Finding the biaxial strain in the (0001) plane that gives GaBS2 (P-6m2) a wanted volume per atom

At which biaxial strain in the (0001) plane does the volume per atom of GaBS2 (P-6m2) reach 17.08 Å³, within 0.06 Å³? This is answered with LDA calculations in CP2K. Possible runs are restricted to the settings -2.4, -1.2, 0, +1.2 and +2.4 %.

The first run, at 0 %, gives 16.44 Å³. Current value: too low. Because stretching a crystal usually gives it more volume, the search moves toward +2.4 %. Result: 17.08 Å³. That is close enough to the target 17.08 Å³, and the search ends after two runs.